Finding the biaxial strain in the (0001) plane that gives MoSe2 (P6_3/mmc) a set band gap

For MoSe2 (P6_3/mmc), the biaxial strain in the (0001) plane that gives a band gap of 0.790 eV, within 0.005 eV, is sought with PBE+D3(BJ) calculations in VASP. Runs can be made at -2, -1, 0, +1 and +2 % and at no other settings.

Run one: 0 %, with 0.727 eV.

One run cannot tell which way raises the value. A run at -1 % gives 0.755 eV.

A linear estimate from the last two runs puts the target near -2.2 %. The closest setting, -2 %, yields 0.788 eV.

That meets the target of 0.790 eV within tolerance. The search stops here, after three runs.

All runs, in the order made:

```
strain (%)  band gap (eV)
0                   0.727
-1                  0.755
-2                  0.788
```